Adjusting the pressure to obtain a chosen lattice parameter b for HfPdSi (Pnma)

This part of the report searches for the pressure that gives HfPdSi (Pnma) a lattice parameter b of 3.79 Å, within 0.01 Å, based on calculations with PBE in the unnamed code. Only the settings 0, 5, 10 and 15 GPa were available for the runs.

At 0 GPa, the first calculation gives 3.89 Å. Physics gives a clear hint here: pressure usually shortens the lattice parameters. With the value too high, the next setting to try was 10 GPa, and it produced 3.82 Å. According to a straight line through the last two points, the target lies at about 14.3 GPa. The nearest setting that can be used is 15 GPa, which gives 3.79 Å. As this falls within the allowed deviation from 3.79 Å, the search stopped here, having taken three runs in total.